Tuning the change in volume per atom of Ta2Nb5VN8 (P3m1) by pressure

At what pressure does the change in volume per atom of Ta2Nb5VN8 (P3m1) come to −3.5 %, within 0.2 %? Calculations with r2SCAN in the unnamed plane-wave code will settle this. We should keep in mind that runs can only be made at the following settings: 3, 6, 9 and 12 GPa.

The first calculation is done at 3 GPa. It gives −1.2 %. With the first run at one end of the range and its value too high, there is only one direction left to search. 6 GPa comes next and yields −2.4 %. The straight line through the two most recent results crosses the target close to 8.8 GPa. So we run at 9 GPa, the nearest setting, and get −3.5 %. With this the target of −3.5 % is reached within the tolerance, and the search ends after three runs.